Searching crystals that contain mercury for a target electronic permittivity

Which of 14 crystals that contain mercury has an electronic permittivity of 6.798, within 0.100? Candidates were calculated one after another with PBEsol in VASP 6.6.1. Below, the candidates are listed together with their minimum direct gap, taken from earlier calculations.

```
candidate   structure  minimum direct gap (eV)
CaHgO2           R-3m                     2.86
Be3HgSe2S2       P3m1                     1.36
SrHgO2           R-3m                     2.86
Cs2HgS2          Pbam                     2.28
NaHgAs3O6          R3                     1.79
CsHgAs3O6          R3                     1.81
MgAl4HgO8       F-43m                     2.43
K2HgF4         I4/mmm                     3.34
Cd2HgC3N6        C2/m                     1.52
LiHgAs3O6          R3                     2.12
Cs2HgSe2         Pbam                     1.89
K2HgO2         I4/mmm                     2.19
Mg3HgSe2S2       Cmm2                     1.47
Hg2IF            I4mm                     2.60
```

Guided by earlier results for crystals that contain mercury, candidates were chosen on the basis that a larger minimum direct gap mostly goes with a lower electronic permittivity among them. Starting with K2HgF4, we obtain an electronic permittivity of 2.483. The result falls short of the target. Moving to a smaller minimum direct gap, we calculated Be3HgSe2S2 (1.36 eV) and obtained 6.778. Since its value matches the target of 6.798 within the tolerance, this crystal is the one that was looked for.